Strain normal to the plane of Al2PN (R3m) as a function of biaxial strain in the (0001) plane

At which biaxial strain in the (0001) plane does the strain normal to the plane of Al2PN (R3m) reach -0.8 %, within 0.2 %? Calculations with PBEsol in VASP 6.6.1 answer this. We can run at -3, -1.5, +1.5 and +3 %. No other settings are possible.

First run: at -3 %, the value is 1.9 %. The current value is too high. The next setting follows from physics, because a crystal that is stretched in a plane usually gets thinner across it. We choose +1.5 %. It yields -0.8 %. With -0.8 % at +1.5 %, the target is met after two runs.